**Finding the share of Si replaced by Ge that gives ZrSi2 (Cmcm) a chosen lattice parameter a**

The aim is to set the share of Si replaced by Ge so that ZrSi2 (Cmcm) reaches a lattice parameter a of 3.692 Å, to within 0.006 Å. Calculations with PBEsol in GPAW are used for this. Bear in mind that the runs are limited to 0, 12.5, 62.5, 87.5 and 100 %.

Run one, at 100 %, returns 3.799 Å. Starting at an extreme setting gave a value that was too high. Only one direction is now open. The next run uses 87.5 % and returns 3.780 Å. On a straight line through the last two results, the target lies at about 30 %. At 12.5 %, the nearest available setting, we get 3.689 Å. This meets the target of 3.692 Å. We stop here.